Goal: a density of 7.329 g/cm³ (within 0.020 g/cm³) for HfWO5 (Pm), to be reached by adjusting the biaxial strain in the (100) plane. All runs used PBE in VASP 6.6.1. Runs were possible only at -1.5, -0.75, 0, +0.75 and +1.5 %.

The first run, at 0 %, gave 7.470 g/cm³.

Since the value was too high and stretching a crystal usually lowers its density, the setting was moved to +1.5 %. That run gave 7.319 g/cm³. That met the target within the tolerance. The search was closed after two runs.